Finding a target product of resistivity and mean free path among crystals of two elements

Among 11 crystals of two elements, the search looks for one with a product of resistivity and mean free path of 20.64 ×10⁻¹⁶ Ω m² (within 2.00 ×10⁻¹⁶ Ω m²). Each candidate is calculated separately with r2SCAN in the unnamed code.

Previous calculations provide the volume per atom of each candidate. They are summarised in the table below.

| candidate | structure | volume per atom (Å³) |
|---|---|---|
| TaNb | CsCl type | 18.0 |
| ZrRu3 | Cu3Au type | 15.2 |
| SrSi2 | R-3m | 24.9 |
| AgRu | R-3m | 15.2 |
| TaAu3 | P4/mmm | 17.4 |
| Ti2N | CdI2 type | 12.3 |
| TiZn | CsCl type | 15.2 |
| CaSi2 | R-3m | 22.4 |
| Al2Ni | P-3m1 | 13.5 |
| GaAu | P4/nmm | 17.6 |
| HfGe | Cmcm | 18.1 |

Among crystals of two elements, earlier results suggest that a larger volume per atom mostly goes with a larger product of resistivity and mean free path. The search uses this to choose the next candidate. The search begins with AgRu, which gives 5.15 ×10⁻¹⁶ Ω m². Too low, so the next choice is TaNb, whose volume per atom is larger (18.0 Å³). The result is 4.12 ×10⁻¹⁶ Ω m². TaNb did not follow the rule of thumb: its result lies further from the target. The volume per atom is therefore not all that matters. The search goes on. To bring the result up, the search picks a crystal with a larger volume per atom: CaSi2 (22.4 Å³). It gives 49.76 ×10⁻¹⁶ Ω m². A linear estimate from the last two results places the target near a volume per atom of 19.6 Å³. The closest remaining candidate is HfGe, at 18.1 Å³. It gives 20.91 ×10⁻¹⁶ Ω m². This crystal fits the search, and no further candidates are needed.